Our target is a minimum direct gap of 1.002 eV, within 0.100 eV, among 12 crystals of space group P3m1. The minimum direct gap is calculated one crystal at a time with LAK in VASP. Before these calculations, the crystal structures were relaxed with a different method, PBE.

Each candidate's mean atomic mass is known in advance, and the table lists it.

\begin{tabular}{lr}
\hline
candidate & mean atomic mass (u) \\
\hline
Ga2InBP4 & 48.62 \\
Al3Sb2As & 66.56 \\
GaInAs2 & 83.60 \\
MgSnN2 & 42.76 \\
Al2AsP & 39.96 \\
Y3GaN4 & 49.06 \\
ZnCdO2 & 52.45 \\
LaAlO3 & 42.78 \\
Si3Pb2C5 & 55.87 \\
SiGe & 50.36 \\
Mg6Se5S & 47.73 \\
YAlBN3 & 28.12 \\
\hline
\end{tabular}

We can use a trend from earlier results. For crystals of space group P3m1, the minimum direct gap is mostly smaller where the mean atomic mass is higher.

The first candidate, LaAlO3, comes out at 3.314 eV. That is too high, so next we take a crystal with a higher mean atomic mass: Al3Sb2As, whose mean atomic mass is 66.56 u. It gives 0.974 eV. That is within the tolerance, so the search is over.